To find the share of Ge replaced by Si at which Ge2N2O (Cmc2_1) has a lattice parameter c of 4.87 Å (within 0.01 Å), I ran a series of PBEsol calculations in VASP. Please keep in mind that only 0, 25, 50, 75 and 100 % can be computed. Intermediate settings are not accessible.

At 75 %, the calculation gives 4.93 Å. The value is above the target. Since one point does not indicate the direction, I tried 100 % next, which gave 4.87 Å. This agrees with 4.87 Å within the tolerance, so no further runs are needed.